## Adjustment of strain along [1-100] under uniaxial stress to reach a prescribed volume per atom for CuAuSn2 (P-3m1)

Sought is the strain along [1-100] under uniaxial stress at which CuAuSn2 (P-3m1) has a volume per atom of 21.322 Å³, within 0.010 Å³. Calculations with PBE in VASP 6.6.1 are used. Results can be obtained at -4.5, -3, -1.5 and 0 % and at no intermediate or additional settings.

A first run is made at 0 %, giving 21.455 Å³.

It is known that stretching a crystal usually gives it more volume. With the current value too high, −1.5 % was therefore chosen next, and 21.403 Å³ was obtained.

The linear estimate based on the last two runs is −3.8 %. Taking the nearest available setting, −4.5 %, yields 21.212 Å³.

Linear estimation from the last two runs gives about −2.8 %. The run is made at −3 %, the closest available, with the result 21.315 Å³.

With 21.315 Å³ at −3 %, the 21.322 Å³ target is reached after four runs.